The aim is the pressure at which ZnS (P6_3mc) has a density of 4.25 g/cm³, to within 0.01 g/cm³. Calculations use PBE in the unnamed plane-wave code. The available settings are 0, 1.5, 3 and 4.5 GPa. No other setting can be run.

The search begins at 1.5 GPa, with a result of 4.10 g/cm³. It is known that pressure raises the density. Because the current value is too low, the next run used 3 GPa and obtained 4.17 g/cm³. A straight line through the last two runs reaches the target at about 4.7 GPa. The nearest available setting, 4.5 GPa, gives 4.25 g/cm³. Since the result is within the tolerance, the search ends.

Taken together, the runs form the sequence shown in the table below, from first to last.

| pressure (GPa) | density (g/cm³) |
|---|---|
| 1.5 | 4.10 |
| 3 | 4.17 |
| 4.5 | 4.25 |